Finding the biaxial strain in the (110) plane that gives SiO2 (I-42d) a target transverse speed of sound

Which biaxial strain in the (110) plane brings the transverse speed of sound of SiO2 (I-42d) to 3.47 km/s, within 0.02 km/s? PBEsol calculations in Quantum ESPRESSO give the answer. Calculations can be done at -4.5, -3, -1.5 and 0 % and at no other settings.

A first run at -4.5 % yields 3.22 km/s.
The opening run took the outermost setting and fell short of the target. This leaves a single direction open. Moving to -1.5 % gives 3.48 km/s.
That meets the target: at -1.5 %, the result is 3.48 km/s, after two runs.